Problem: which of 10 crystals that contain nitrogen has an effective hole mass of 0.64 mₑ, within 0.04 mₑ? The effective hole mass is calculated with PBE in CP2K 2026.2, one candidate at a time. Earlier calculations give the band gap for each candidate, as listed below.

<table>
<tr><th>candidate</th><th>structure</th><th>band gap (eV)</th></tr>
<tr><td>B2PN</td><td>Ima2</td><td>0.39</td></tr>
<tr><td>ScGaBN3</td><td>P-3m1</td><td>0.83</td></tr>
<tr><td>YIn4N5</td><td>I4/m</td><td>0.37</td></tr>
<tr><td>NaLi3Ge8N12</td><td>Cm</td><td>2.48</td></tr>
<tr><td>La2Si3N4O3</td><td>P-42_1m</td><td>2.85</td></tr>
<tr><td>InBN2</td><td>P-4m2</td><td>0.67</td></tr>
<tr><td>YScAlN3</td><td>C2/m</td><td>0.39</td></tr>
<tr><td>BN</td><td>wurtzite</td><td>5.31</td></tr>
<tr><td>ScAl2Ga2N5</td><td>R3m</td><td>2.40</td></tr>
<tr><td>Sc5Ga2N7</td><td>R-3m</td><td>0.63</td></tr>
</table>

Within crystals that contain nitrogen, earlier results show that candidates with a larger band gap mostly have a larger effective hole mass. The next candidate is chosen accordingly.

First candidate: YScAlN3, with 0.42 mₑ. Too low, so a larger band gap is chosen: ScGaBN3, at 0.83 eV. Result: 1.07 mₑ. Linear estimate: band gap about 0.54 eV. Nearest remaining candidate: Sc5Ga2N7, 0.63 eV. Result: 0.62 mₑ. This is the crystal that was looked for. The search took three runs.